Which of 12 crystals that contain gallium has a band gap of 1.28 eV, within 0.10 eV? Calculations with LDA (VWN) in FLEUR answer this, one candidate at a time. All structures had first been relaxed with PBEsol, and the present calculations were carried out on these relaxed structures.

For guidance we have the mean atomic mass of each candidate, which is known in advance and given in the following table.

\begin{tabular}{lr}
\hline
candidate & mean atomic mass (u) \\
\hline
Al3GaSb2As2 (P3m1) & 68 \\
GaCo3Ge2 (P6/mmm) & 65 \\
Ga2InP3 (I-4m2) & 58 \\
AlGa3P4 (P-43m) & 45 \\
Ga3AlN4 (P3m1) & 37 \\
ZnGa4CdO8 (F-43m) & 42 \\
AlGaO3 (R3c) & 29 \\
GaAlAs2 (P3m1) & 62 \\
Sc2GaInO6 (Cm) & 37 \\
Sc2GaInS6 (Cm) & 47 \\
GaInO3 (R-3) & 47 \\
LaGa2Ni (Cmmm) & 84 \\
\hline
\end{tabular}

Earlier results for crystals that contain gallium show that those with a higher mean atomic mass mostly have a smaller band gap. This guides the choice among the candidates. For the first candidate, Sc2GaInO6, the band gap is found to be 3.34 eV. Being too high, this points towards a higher mean atomic mass. The candidate GaCo3Ge2, with a mean atomic mass of 65 u, gives 0.00 eV. On a linear estimate from the last two results, the target corresponds to a mean atomic mass of roughly 54 u. The closest remaining candidate is Ga2InP3, at 58 u, which yields 1.02 eV. The value is below the target, and the next candidate is therefore Sc2GaInS6, whose mean atomic mass of 47 u is lower. Its result is 1.32 eV. This meets the target 1.28 eV within the tolerance, and the search among the crystals concludes after four runs.